The aim is to find the number of layers at which the band gap of SnS2 (P6_3mc) reaches 1.28 eV, within 0.02 eV. This is determined by calculations with LDA in CP2K. All structures were relaxed beforehand with PBE+D3(BJ), and these geometries were kept for the present calculations. Only the settings 1, 2, 3 and 4 layers can be used for the runs.

Starting at 1 layer gave 1.42 eV.

The first run was made at the extreme end of the available settings, and its result was too high. Only settings on one side therefore remain, and 3 layers was taken next. It gave 1.11 eV.

Since the target is bracketed by the runs at 1 layer and 3 layers, the next run was placed at 2 layers, giving 1.29 eV.

With this result inside the tolerance, the search was concluded after three runs.